Dependence of the density of Al2CoNi (P2_1) on strain along [100] under uniaxial stress

For Al2CoNi (P2_1), the strain along [100] under uniaxial stress that gives a density of 6.139 g/cm³ within 0.004 g/cm³ is determined with EAM, using LAMMPS 22 Jul 2025. Only the settings -3, -2, -1 and 0 % are available for runs.

A first run is made at 0 % and gives 6.083 g/cm³. Because stretching a crystal usually lowers its density, and the value so far is too low, the search was moved to −2 %. A value of 6.139 g/cm³ was found. The result is close enough to 6.139 g/cm³, so the search is ended. In total, two runs were made.